**A hunt through crystals of space group C2 for a given bulk modulus**

Can one of 13 crystals of space group C2 reach a bulk modulus of 53.0 GPa? A match within 1.0 GPa counts. We test candidates one after another with GFN1-xTB, run in tblite 0.8.0.

Earlier calculations give the volume per atom of each candidate. The table lists them.

```
candidate	volume per atom (Å³)
B5As2P3	12.4
Si3Ge5Sn2	24.7
In6SbAsP4	27.8
Ga3In2P5	23.6
Al2AsP	21.5
SiGe4Sn	22.4
In5As2P3	27.1
Zr3HfSe7S	25.9
In2AsP	27.3
Al2GaIn2P5	23.3
Al2Ga2SbAsP2	23.1
Si2Ge3Sn6Pb	29.4
TaSi5Ge6	23.0
```

Earlier results for crystals of space group C2 show a pattern. Those with a larger volume per atom mostly have a lower bulk modulus. This guides the choice of the next candidate.

We start with In2AsP. The result is 59.9 GPa. That is too high. So the next crystal should have a larger volume per atom. We pick In6SbAsP4, with 27.8 Å³. It gives 58.3 GPa. To bring the value down, we need a larger volume per atom. Si2Ge3Sn6Pb has 29.4 Å³ and gives 52.4 GPa. The result is within the tolerance of the target value. This crystal is the answer.